For Sc3InN4 (P2_1/m), we look for the strain along [100] under uniaxial stress at which the density equals 5.42 g/cm³ within a tolerance of 0.01 g/cm³. The answer is found by running SevenNet-l3i5+D3(BJ) calculations in SevenNet at several settings. Calculations in this data set can be run only at -1.5, -0.75, 0, +0.75 and +1.5 %, and no intermediate settings are available.

Starting at 0 %, the value obtained is 5.46 g/cm³.

The result up to here was too high. Given that stretching a crystal usually lowers its density, the appropriate next setting was +1.5 %, and it gave 5.42 g/cm³.

This is within the tolerance of the target, so the search ended here after two runs.